## Matching a set density within crystals that contain arsenic

Which of these 10 crystals that contain arsenic has a density of 5.49 g/cm³, within 0.10 g/cm³? We find out by calculating one candidate after another with PBEsol in SIESTA.

Known beforehand, the mean atomic mass of the candidates:

<table>
<tr><th>candidate</th><th>mean atomic mass (u)</th></tr>
<tr><td>Al3Ga2Sb4As (Imm2)</td><td>78.2</td></tr>
<tr><td>Tl3AsO3 (R3m)</td><td>105.2</td></tr>
<tr><td>SbAs (CsCl type)</td><td>98.3</td></tr>
<tr><td>AlGaAsP (R3m)</td><td>50.7</td></tr>
<tr><td>KAsF6 (R-3m)</td><td>28.5</td></tr>
<tr><td>In3CuAs2Se2 (P-4m2)</td><td>89.5</td></tr>
<tr><td>ZnSnAsP (I2_12_12_1)</td><td>72.5</td></tr>
<tr><td>AlGa2As3 (P3m1)</td><td>65.2</td></tr>
<tr><td>Ga4As3 (R-3m)</td><td>72.0</td></tr>
<tr><td>CuAsS (Pnma)</td><td>56.8</td></tr>
</table>

In earlier results for crystals that contain arsenic, mean atomic mass and density mostly rise together: a higher mean atomic mass, a higher density. That tells us where to look.

1. The first crystal calculated is CuAsS. Result: 4.87 g/cm³.
2. The value falls short. A higher mean atomic mass should help, so AlGa2As3, at 65.2 u. It gives 4.65 g/cm³.
3. AlGa2As3 moves us away from the target instead of toward it. The mean atomic mass alone does not settle it. We go on searching. Since that is too low, we pick a crystal with a higher mean atomic mass, namely Al3Ga2Sb4As at 78.2 u. It gives 4.63 g/cm³.
4. Al3Ga2Sb4As went the wrong way, against the rule of thumb. The mean atomic mass does not decide everything. We continue. Since that is too low, we pick a crystal with a higher mean atomic mass, namely In3CuAs2Se2 at 89.5 u. It gives 5.56 g/cm³.

This is the crystal that was sought, with a value matching 5.49 g/cm³.